I want to know at what pressure the band gap of NaLi3C2O6 (C2/m) comes to 7.38 eV, within 0.04 eV, and I determine this from GLLB-SC calculations run in GPAW. Before these calculations, all structures had been relaxed with PBE. Only the following settings can be run: 0, 4, 8 and 12 GPa.

At 0 GPa the result is 8.16 eV. The first run was at the end of the setting range, and its value was too high. With only one direction left, I moved to 8 GPa, which gave 7.52 eV.

The direction was right, but the step was too short. The next run is at 12 GPa, with 7.37 eV. That meets the target within tolerance. I ended the search after three runs.